Finding the biaxial strain in the (001) plane that gives FeNi (C2/m) the right in-plane stress

At what biaxial strain in the (001) plane does FeNi (C2/m) arrive at an in-plane stress of 4.43 GPa, give or take 0.50 GPa? The search below answers this with PBEsol calculations in VASP 6.6.1. Because runs can only be performed at -1.5, -0.75, +0.75 and +1.5 %, the question comes down to choosing among these settings.

To begin with, a run at -1.5 % gives -5.33 GPa.

It is known that more stretching needs more tensile stress. Since the value found so far is too low, the search shifts accordingly to -0.75 %, where the result is -2.58 GPa.

A linear estimate from the last two runs points to roughly +1.16 %, so the next run uses the nearest available setting, +1.5 %, and yields 4.41 GPa.

With that, the target of 4.43 GPa is met within the tolerance, and three runs turned out to be enough.

Taken together, the calculations described so far appear in the following table in the order in which they were run.

| strain (%) | in-plane stress (GPa) |
|---|---|
| -1.5 | -5.33 |
| -0.75 | -2.58 |
| 1.5 | 4.41 |